The lattice parameter c of WMoSe4 (P-6m2) depends on the share of Se replaced by S. Runs with GFN1-xTB in tblite 0.8.0 are used to find where it comes to 11.7068 Å, within 0.0200 Å. Runs can only be done at 0, 25, 50 and 75 %. Nothing in between is available.

The first run, at 0 %, gives 12.1152 Å.
With the first run at an extreme setting giving too high a value, there was only one way to go, and 25 % was run next, giving 11.8976 Å.
A straight line through the last two runs reaches the target at about 47 %. The nearest available setting is 50 %, which gives 11.7185 Å.
This meets the target: at 50 %, the value is 11.7185 Å.